## Finding the biaxial strain in the (110) plane at which Ca2Ni2O5 (P4/mmm) reaches a target mean nearest-neighbour distance

For Ca2Ni2O5 (P4/mmm), which biaxial strain in the (110) plane brings the mean nearest-neighbour distance to 1.981 Å? We accept a result within 0.001 Å. Calculations are done with HSEsol, using the unnamed plane-wave code. The available settings are 0, +1.2, +2.4 and +3.6 %. No other values can be run.

First run: +2.4 %. Result: 1.988 Å.

The current result is too high. We know that stretching a crystal usually moves its atoms apart. So we move to 0 %. The result there is 1.975 Å.

Draw a straight line through the last two points. It hits the target near +1.1 %. The next run is at +1.2 % and gives 1.981 Å.

That is close enough to 1.981 Å. We stop here.